At which strain along [001] under uniaxial stress does the minimum direct gap of SiO2 (I-42d) reach 8.946 eV, within 0.004 eV? To answer this, calculations with G0W0@PBE in VASP 6.6.1 are run at several settings. The structures used here were not relaxed with the same method but had been relaxed beforehand with PBEsol. For this question we are restricted to runs at -2, -1, 0, +1 and +2 %.

At −2 %, the initial run gives a value of 8.970 eV.

An extreme setting was used for the first run, and the value it produced is too high. This leaves settings on one side only, and the natural next step is −1 %. That run gives 8.953 eV.

That step was in the right direction but too small, and a run further along at +1 % yields 8.911 eV.

Because the target falls between the values found at −1 % and +1 %, we next try 0 %, which gives 8.934 eV.

Although the target of 8.946 eV lies between the results for −1 % and 0 %, which are neighbours among the available settings, neither result is within the tolerance, so no setting meets the requirement. The nearest is −1 %, giving 8.953 eV. Interpolating linearly between the two suggests that the target would be reached at roughly −0.6 %.